This report tracks a search for the biaxial strain in the (0001) plane that brings the band gap of WMoSeS3 (P3m1) to 1.94 eV within 0.01 eV, using PBEsol0 in PySCF 2.15.1. The crystal structures were relaxed beforehand with PBE+D3(BJ). The available settings are limited to -1.6, -0.8, 0, +0.8 and +1.6 %.

Starting at 0 % gives 1.83 eV. Too low. One point gives no direction, so the second run is at +1.6 %, giving 1.48 eV. A linear estimate from the last two runs puts the target near -0.50 %. We run at -0.8 %, the closest available setting, and get 1.92 eV. Still short of the target after a step in the right direction. The next run, at -1.6 %, gives 1.94 eV. That lies within tolerance of the target of 1.94 eV. The search ends after four runs.

Summary of all runs so far, in the order they were made:

| strain (%) | band gap (eV) |
|---|---|
| 0 | 1.83 |
| 1.6 | 1.48 |
| -0.8 | 1.92 |
| -1.6 | 1.94 |